The question is at which biaxial strain in the (0001) plane the strain normal to the plane of Si4Ge (R3m) reaches 0.3 %, within 0.1 %, and PBEsol calculations in VASP are used to find it. We can run the calculation at -1.5, -0.75, +0.75 and +1.5 % and at no other setting.

Starting at -1.5 %, the calculation yields 0.7 %. The value so far is too high, and since a crystal that is stretched in a plane usually gets thinner across it, the next setting to try is +0.75 %, which gives -0.3 %.

From a straight line through the last two runs, the target should be met at around -0.60 %. The closest setting is -0.75 %, and it gives 0.3 %. That is within the tolerance of the target, so the search stops here.